The minimum direct gap of BN (zinc blende) depends on the biaxial strain in the (110) plane. We look for the setting that gives 11.052 eV, within 0.030 eV. Each run uses GLLB-SC in GPAW 26.7.0. The crystal structures come from an earlier relaxation with PBEsol. The runs exist for -3, -2, -1 and 0 %, and for no other settings.

The search starts at 0 %, with a result of 11.360 eV. The first run used a setting at one end of the range and gave a value that is too high. Only settings on one side remain. The next run therefore uses −1 %, which gives 11.270 eV. We draw a straight line through the last two results. It hits the target near −3.4 %. We run at −3 %, the closest setting, and get 10.997 eV. Between −3 % and −1 % the value crosses the target. At −2 %, inside this range, we find 11.124 eV. We find no suitable setting. The target of 11.052 eV falls between the results for the neighbouring settings −3 % and −2 %. Both lie outside the tolerance. Of the two, −3 % comes closest with 10.997 eV. Interpolating in a straight line, we estimate the target at about −2.6 %.